The aim is to find the strain along [001] under uniaxial stress at which CdS (zinc blende) has a volume per atom of 25.34 Å³ to within 0.01 Å³. Each run is an r2SCAN calculation in VASP. Runs are restricted to -3, -1.5, 0, +1.5 and +3 %, with no intermediate settings possible.

The first run, at 0 %, gives 25.45 Å³. The current value is too high. It is known that stretching a crystal usually gives it more volume. Accordingly, -1.5 % comes next and yields 25.40 Å³. A straight line through the last two results puts the target near -3.3 %. We run the nearest available setting, -3 %, and get 25.34 Å³. The tolerance is met, and the search concludes.